Finding the biaxial strain in the (001) plane that gives In3Ag5Sb4 (Pmm2) a target density

The question here is at which biaxial strain in the (001) plane the density of In3Ag5Sb4 (Pmm2) reaches 8.420 g/cm³, within 0.007 g/cm³. We answer it with PBEsol calculations in VASP. Only the following settings are available for runs: -1.6, -0.8, 0, +0.8 and +1.6 %.

Running at −0.8 % first, we obtain 8.389 g/cm³.

So far the value is too low, and stretching a crystal usually lowers its density. That points to −1.6 % as the next setting, and it gives 8.421 g/cm³.

Since the value is within the tolerance, the workflow stops at this point.